Our goal here is a mean nearest-neighbour distance of 2.4202 Å for LiFe3Co3Ge4 (R3m), within 0.0030 Å. We vary the share of Ge replaced by Si and calculate each setting with PBE in VASP. The settings we can actually compute are 0, 25, 50, 75 and 100 %, and that is the full list.

The first run, at 100 %, gives 2.3528 Å. Starting at an end of the range, we get a value that is too low. That leaves one direction to search in. 75 % comes next and gives 2.3703 Å.

Fitting a straight line to the last two results, we land at roughly 4 %. The closest setting is 0 %, and there we get 2.4208 Å. We are within the tolerance now, so we can stop. In total it takes three runs.